### A crystal with the wanted Debye temperature among crystals of two elements

The target was a Debye temperature of 137 K, within 20 K. The candidates were 8 crystals of two elements. I calculated one at a time, with vdW-DF3-opt2 in Quantum ESPRESSO. From earlier calculations, the candidates have the following volumes per atom.

| candidate | volume per atom (Å³) |
|---|---|
| MgB2 (P6/mmm) | 9.52 |
| Zr3C2 (P-3m1) | 15.46 |
| CuO (rock salt) | 9.30 |
| Si5Sn (I-4m2) | 22.46 |
| HgSe (zinc blende) | 29.91 |
| ZnO (rock salt) | 9.89 |
| ZrN (rock salt) | 11.97 |
| CdSe (zinc blende) | 29.01 |

The choice follows a trend seen for crystals of two elements: where the volume per atom is larger, the Debye temperature is mostly lower.

The first run was for CdSe. It gave a Debye temperature of 175 K. The value was too high, so the next candidate needed a larger volume per atom. HgSe has 29.91 Å³. Its result was 134 K. That matches 137 K within the tolerance. This is the one. It took two runs.